Finding a given band gap within crystals that contain tellurium

Among 11 crystals that contain tellurium, one with a band gap of 3.948 eV, within 0.100 eV, is sought. Each candidate gets a separate G0W0@LDA calculation in ABINIT 10.8.3. Structures come from a prior relaxation with PBEsol.

The mean atomic mass is already known for every candidate:

| candidate | mean atomic mass (u) |
|---|---|
| PbTe (P6_3/mmc) | 167.40 |
| MgTe (zinc blende) | 75.95 |
| Sr3TeO2 (P-3m1) | 70.41 |
| MgCd2Te2Se (P3m1) | 97.22 |
| MgTe (wurtzite) | 75.95 |
| MgCd2Te3 (P3m1) | 105.32 |
| Pb2TeS (R-3m) | 143.51 |
| Cs2HgTe (Heusler) | 148.50 |
| MgTe (P6_422) | 75.95 |
| K3TeF (Pm-3m) | 52.78 |
| Li2Te (antifluorite) | 47.16 |

Earlier results for crystals that contain tellurium show that a higher mean atomic mass mostly goes with a smaller band gap. This guides the choice.

The search starts with PbTe, which gives 1.333 eV. A lower mean atomic mass should raise the result, so MgTe (zinc blende) (75.95 u) follows and gives 3.589 eV. The last two results, joined by a straight line, place the target at a mean atomic mass of about 61.40 u. K3TeF, at 52.78 u, is nearest and gives 3.990 eV. This crystal is the one sought, and the search ends.